The aim was to find the share of Ge replaced by Si at which the bulk modulus of GeS2 (P4_2/nmc) reached 33.4 GPa, within 0.8 GPa. This was determined by calculations with MACE-MPA-0+D3(BJ) in MACE 0.3.16. The available settings were limited to 0, 25, 50, 75 and 100 %, and no runs were made at other values.

At 75 %, the starting point, the result was 26.6 GPa.

Because the value was too low and the direction of change was not yet known, 50 % was tried next, with a result of 22.8 GPa.

Since the value had moved away from the target, 100 %, on the other side, was tried next and gave 33.2 GPa.

This lay within the tolerance, and no further settings were tried.